**SrRuO3 (I4/mcm): adjusting biaxial strain in the (001) plane to reach a set density**

We looked for the biaxial strain in the (001) plane at which SrRuO3 (I4/mcm) has a density of 6.731 g/cm³, to within 0.010 g/cm³, using PBEsol in Quantum ESPRESSO 7.5. The possible settings were -1.6, -0.8, 0, +0.8 and +1.6 %, and runs were restricted to these.

Starting at 0 %, we obtained 6.610 g/cm³. Because stretching a crystal usually lowers its density and the last result was too low, the next setting followed directly: −0.8 %. Its run gave 6.673 g/cm³. A straight line through the last two runs reached the target at about −1.54 %. The nearest available setting was −1.6 %, which gave 6.732 g/cm³. This was close enough to 6.731 g/cm³, which ended the search after three runs.